Finding the biaxial strain in its plane that gives ZrHfSe2S2 (single layer) the wanted electron affinity

The question here is what biaxial strain in its plane brings the electron affinity of ZrHfSe2S2 (single layer) to 4.551 eV, to within 0.008 eV. Calculations with PBE0@PBE in GPAW answer it. Structures: relaxed earlier with PBE, then used as they were. The settings we could run are -1.5, -0.75, 0, +0.75 and +1.5 %. Nothing in between was computed.

Starting point 0 %, result 4.469 eV. Below target. To see which way to go, the next run is at +0.75 %, with 4.431 eV. A straight line through the last two runs reaches the target at about −1.62 %. The nearest available setting is −1.5 %, which gives 4.546 eV. Good enough. The search ends here, after three runs in total.